Target: a maximum zone-centre vibration frequency of 467 cm⁻¹ ± 10 cm⁻¹ for ZnTe (zinc blende). Setting varied: share of Zn replaced by Be. Method: PBEsol, run in VASP. The accessible settings are limited to 0, 25, 50, 75 and 100 %.

A first run at 25 % yields 429 cm⁻¹.

The value is below the target, but one run cannot show the direction. At 0 % the result is 184 cm⁻¹.

The step went in the wrong direction. A run on the other side, at 50 %, yields 472 cm⁻¹.

That is within the tolerance. The search stops here, after three runs.

Interpolating between the runs gives about 47.1 % for exactly 467 cm⁻¹.